Here is our question. Which of 13 crystals of four elements has a formation energy of -3.033 eV/atom, within 0.100 eV/atom? We calculate the formation energy for one candidate at a time, using PBE in VASP. The mean atomic mass does not need to be calculated. The table below gives it for every candidate.

| candidate | mean atomic mass (u) |
|---|---|
| TaCo3Rh3W (P-4m2) | 106 |
| Ta3CoW2Mo3 (R3) | 140 |
| NiPd3PtSi5 (P4mm) | 71 |
| Ba2ScNbO6 (Fm-3m) | 51 |
| ZrHfNb2O8 (P2/m) | 49 |
| MnFe2CoB2 (Cm) | 41 |
| LaBeSbO (P4/nmm) | 71 |
| HfTiS2O2 (Cmmm) | 54 |
| BaCo2Bi2O (P4/mmm) | 115 |
| BaCa3Ti4O12 (Im-3m) | 32 |
| ZrMoCN (R3m) | 53 |
| Sr2ZrTiO6 (P4mm) | 41 |
| Li2NbVS6 (R3) | 35 |

Earlier results for crystals of four elements show a trend. Those with a higher mean atomic mass mostly have a higher formation energy. We use this to guide our choice. Let us begin with BaCo2Bi2O. Its formation energy is -0.302 eV/atom. This result is too high. So we pick a crystal with a lower mean atomic mass. We choose MnFe2CoB2, whose mean atomic mass is 41 u. It gives -0.314 eV/atom. The result is above what we want. We turn to BaCa3Ti4O12, which has a lower mean atomic mass of 32 u. Its calculation gives -3.090 eV/atom. This is the crystal we were looking for. The search stops here.